### A target density of states near the Fermi level among crystals that contain platinum

Among 11 crystals that contain platinum, we look for one with a density of states near the Fermi level of 0.26 states/eV per atom, to within 0.02 states/eV per atom. Each candidate is calculated in turn, with LAK in VASP 6.6.1. For the structures, we relied on a prior relaxation with LDA.

The mean atomic mass is already known for every candidate, as listed below.

```
candidate	structure	mean atomic mass (u)
PdPt3Si3Ge	Pm	106.1
NiPtSiGe	Pmn2_1	88.6
LaPtSi	I4_1md	120.7
NiPt2IrSi2	R-3m	116.2
Mn2FePt3	Cmmm	125.2
NiPt2RuSi2	R-3m	101.0
PdPtSi2	Pmn2_1	89.4
Ni3PtSi3Ge	Pm	66.0
Ni2PdPtSi4	Pm	66.4
LiPt7	Fm-3m	171.6
Ni4PtGe3	Pm	81.0
```

For crystals that contain platinum, earlier results suggest a simple rule: a higher mean atomic mass mostly means a higher density of states near the Fermi level. We follow it here. The first candidate is Mn2FePt3, and its density of states near the Fermi level comes out as 0.49 states/eV per atom. Too high, so we move to a lower mean atomic mass and try NiPt2RuSi2 (101.0 u), which gives 0.64 states/eV per atom. For NiPt2RuSi2, the value went the wrong way despite the rule of thumb. Clearly the mean atomic mass does not decide everything, and the search continues. Since the result is above the target, we pick Ni3PtSi3Ge, with a lower mean atomic mass of 66.0 u. Result: 0.27 states/eV per atom. That is within the tolerance, so the search is over.